The aim was to find which of 16 crystals that contain sulfur had a longitudinal speed of sound of 5.329 km/s, within 0.100 km/s. The longitudinal speed of sound was calculated for one candidate at a time with PBEsol in VASP. The table below records the volume per atom of each candidate, taken from earlier calculations.

| candidate | structure | volume per atom (Å³) |
|---|---|---|
| TiS2 | Fd-3m | 18.50 |
| LiSbS2 | P-3m1 | 20.04 |
| CdCS3 | R-3c | 19.59 |
| SrCa3S4 | Pm-3m | 23.58 |
| Li3NbTeS3 | R3m | 28.50 |
| YTlS2 | R-3m | 25.04 |
| Ca3SeS2 | P-3m1 | 23.37 |
| CdHg3TeS3 | P3m1 | 27.47 |
| MgZn2Se2S | I-4m2 | 22.45 |
| Ga2HgS4 | I-4 | 22.20 |
| MgZn3Cd2S6 | P31m | 21.54 |
| Ga2CdS4 | spinel | 19.88 |
| Zn4Se3S | P-4m2 | 21.59 |
| Sc3PbS4 | Pm-3m | 19.37 |
| Ga2TeS2 | I4_1md | 25.12 |
| ZrHfS4 | P2_1/m | 19.43 |

For crystals that contain sulfur, earlier results indicated that the longitudinal speed of sound was mostly lower when the volume per atom was larger. Candidates were picked on that basis.

1. Candidate 1, Ga2HgS4, gave a longitudinal speed of sound of 3.785 km/s.
2. The result lay below the target. The next candidate, TiS2, had a smaller volume per atom (18.50 Å³) and gave 5.318 km/s.

The match was found here, after two runs.